### Which number of layers brings MoSeS (R3m) to the target energy above the bulk?

Using r2SCAN+D3(BJ) in the unnamed code, we look for the number of layers at which MoSeS (R3m) has an energy above the bulk of 0.530 J/m², give or take 0.004 J/m². Calculations are only available at the following settings: 1, 2, 3 and 4 layers.

We start at 1 layer, which gives 0.464 J/m². A first run at the outermost setting gave a value that was too low. The only way to go from there is toward the other end, so we tried 2 layers next and got 0.506 J/m². We are getting closer but have not reached the target yet, so we continue to 4 layers, which gives 0.552 J/m². With the target between the values at 2 layers and 4 layers, a run at 3 layers, which sits between them, is the obvious next step. It gives 0.533 J/m². With that, the result is within the tolerance and the search is done.